Calculations with r2SCAN+D3(BJ)-ATM in the unnamed code were made to find at which strain along [110] under uniaxial stress the uniaxial stress of BP (zinc blende) would come to -8.983 GPa, with a tolerance of 0.800 GPa. No settings other than -2, -1, +1 and +2 % could be used for the runs.

The value obtained in the first run, at +2 %, was 7.668 GPa. So far the result had been too high. It is known that more stretching needs more tensile stress. The search therefore moved to +1 %, and this gave 3.947 GPa. A linear estimate from the last two runs placed the target near -2.5 %. The run was made at the nearest available setting, -2 %, and gave -8.597 GPa. The result was therefore close enough to the target of -8.983 GPa, and no further runs were made.